Using MACE-MPA-0 in MACE, we looked for the strain along [0001] under uniaxial stress at which the density of HfN (NiAs type) comes to 13.447 g/cm³, allowing a deviation of 0.010 g/cm³. The available runs are restricted to 0, +1.2, +2.4 and +3.6 %, and intermediate settings were not computed.

Starting at 0 %, we obtain 13.698 g/cm³.

Given that stretching a crystal usually lowers its density, a value that is too high points toward +1.2 %, and the run there gave 13.613 g/cm³.

A linear estimate from the last two runs points to about +3.5 %. We used +3.6 %, as near to this as possible, and found 13.443 g/cm³.

With this the target of 13.447 g/cm³ is met within the tolerance, and the search is complete.